### Crystals of space group Pbcn and their mean nearest-neighbour distances: finding the one we needed

We had 11 crystals of space group Pbcn and wanted one with a mean nearest-neighbour distance of 1.876 Å, give or take 0.020 Å. Each candidate took its own SevenNet-0 calculation in SevenNet, one after the other.

We already had the mean atomic mass for each candidate, as the table below shows.

\begin{tabular}{lr}
\hline
candidate & mean atomic mass (u) \\
\hline
Y2O3 & 45.2 \\
TaAlO4 & 45.3 \\
Al2O3 & 20.4 \\
WO3 & 58.0 \\
ZrS2 & 51.8 \\
MgNb2O6 & 34.0 \\
SiO2 & 20.0 \\
Ir2Se3 & 124.3 \\
NbAlO4 & 30.6 \\
ZnF2 & 34.5 \\
ZrO2 & 41.1 \\
\hline
\end{tabular}

Earlier results for crystals of space group Pbcn showed that those with a higher mean atomic mass mostly had a larger mean nearest-neighbour distance. We used that to guide the choice.

1. The search began with ZnF2, at 2.035 Å.
2. That was too high, so the next crystal had a lower mean atomic mass. It was SiO2, with 20.0 u, and it gave 1.777 Å.
3. From the last two results, a straight line gave about 25.6 u as the mean atomic mass to aim for. Among the remaining crystals NbAlO4 was closest, at 30.6 u, and it gave 1.903 Å.
4. It was too high, so we went for a crystal with a lower mean atomic mass. That was Al2O3, at 20.4 u, and it came out at 1.879 Å.

That matched the target of 1.876 Å, and the search ended after four runs.